To find which of 15 crystals of space group P2 reaches a density of 5.150 g/cm³ within 0.100 g/cm³, candidates are calculated in turn with PET-OMat-S in UPET. The table below gives the known mean atomic mass of every candidate.

| candidate | mean atomic mass (u) |
|---|---|
| HfSn3O8 | 55.22 |
| ZrTiVSi6 | 39.84 |
| WMoSi4 | 65.36 |
| MgCdW2O8 | 52.70 |
| MgHgW2O8 | 60.05 |
| ZrHf2SiO8 | 50.36 |
| Ti2Al5Pt | 53.22 |
| HfTa2Si2Ge4 | 98.56 |
| MgZnW2O8 | 48.78 |
| HfTi2SnO8 | 43.41 |
| HfMn3Fe3SiGe5 | 69.39 |
| HfTiTa2Si8 | 67.74 |
| MgZnMo2O8 | 34.13 |
| CdHgTeS | 118.16 |
| HfTiV2O8 | 38.02 |

Previous work on crystals of space group P2 indicates that a higher mean atomic mass usually accompanies a higher density. This relation helps decide which candidate to try next.

For ZrHf2SiO8, the first candidate, the result is 6.531 g/cm³. To bring the value down toward the target, we move to a lower mean atomic mass with MgZnMo2O8, whose mean atomic mass is 34.13 u. Its result is 5.022 g/cm³. A straight line through the last two results puts the target at a mean atomic mass of about 35.51 u. Of the crystals left, HfTiV2O8 comes nearest (38.02 u), and it gives 5.166 g/cm³. The result falls within the tolerance, so this crystal is the one sought, found after three runs.